This search looks for a crystal among 12 crystals that contain tellurium whose volume per atom comes to 12.27 Å³, to within 0.70 Å³. Each is calculated in turn with r2SCAN in the unnamed code.

The table lists the known mean atomic mass of each candidate.

| candidate | mean atomic mass (u) |
|---|---|
| Hg6TeS5 (C2) | 124.3 |
| La2BeAs2Te (P-6m2) | 94.0 |
| BaLiScTeO6 (F-43m) | 41.3 |
| Ru2AsTe (Pmm2) | 101.2 |
| Sr4Te3S (Pm-3m) | 95.7 |
| Cd2Sn2TeS3 (P3m1) | 85.8 |
| AgInTe2 (P-4m2) | 119.5 |
| Cd3HgTe4 (P-43m) | 131.0 |
| Sb4TeSO4 (Cmmm) | 71.1 |
| KNaGa2Te4 (I422) | 89.0 |
| HgZnTe2 (R3m) | 130.3 |
| Zn2TeS (P3m1) | 72.6 |

For crystals that contain tellurium, a higher mean atomic mass has mostly gone with a larger volume per atom in earlier results. That trend steers the selection.

Run 1, Cd2Sn2TeS3: 29.92 Å³.

Result too high. Next candidate BaLiScTeO6, mean atomic mass 41.3 u, lower than before. Result 12.04 Å³.

The result is close enough to 12.27 Å³, so this crystal is the one. Search finished.